**Search over pressure for a chosen band gap of HgSe (P3_221)**

The target was a band gap of 1.26 eV for HgSe (P3_221), within 0.02 eV, reached by varying the pressure. The calculations used HSE06 in PySCF. The calculations used structures relaxed beforehand with r2SCAN+D3(BJ). Runs were possible only at 0, 0.5, 1 and 2 GPa.

The first run, at 0 GPa, gave 1.46 eV. An initial value above the target, obtained at the limit of the range, left settings on only one side to try. Next was 0.5 GPa: 1.37 eV. A linear estimate from the last two runs put the target near 1.11 GPa. The run at 1 GPa, the closest setting available, gave 1.30 eV. Since the last step had not gone far enough, the search continued to 2 GPa, which gave 1.21 eV. Results for the neighbouring settings 1 GPa and 2 GPa fell on either side of 1.26 eV, both outside the tolerance, so no setting was found. Interpolating linearly gave about 1.44 GPa. The closest run was 1 GPa, with 1.30 eV.